The task: find, among 11 crystals that contain nitrogen, a crystal whose shear modulus comes within 5.0 GPa of 132.7 GPa. The unnamed code computes one candidate after the other with PBEsol. From earlier calculations, the formation energy of each candidate is known. The values are as follows.

```
candidate,structure,formation energy (eV/atom)
Ta6CN2,P-31m,-0.919
ZrV2CN2,Imm2,-1.084
YNbN2,P6_3/mmc,-1.632
SnN3,R-3m,0.716
Mg2Sc6N,Fm-3m,-0.466
Ta2V2CN,P3m1,-0.763
AlB2N3,Cmc2_1,-1.131
Hf2AlN,P6_3/mmc,-1.166
Ti2MoCN2,P3m1,-1.197
SiGeSnN4,Pm,-0.286
ScInN2,Imma,-0.895
```

The search draws on a trend in earlier results for crystals that contain nitrogen. Those with a higher formation energy mostly show a lower shear modulus. Mg2Sc6N goes first, with a shear modulus of 41.7 GPa. The result falls short. The next candidate, YNbN2, has a lower formation energy of -1.632 eV/atom and yields 169.8 GPa. On a straight line, the target sits at a formation energy around -1.294 eV/atom. We pick Ti2MoCN2, whose formation energy of -1.197 eV/atom comes closest, and obtain 185.2 GPa. Ti2MoCN2 goes the wrong way, which shows that the formation energy alone does not decide the outcome. We carry on. To bring the value down, we try Ta2V2CN, with a formation energy of -0.763 eV/atom, which is higher. It returns 131.2 GPa. This is the crystal the search is after, found after four runs.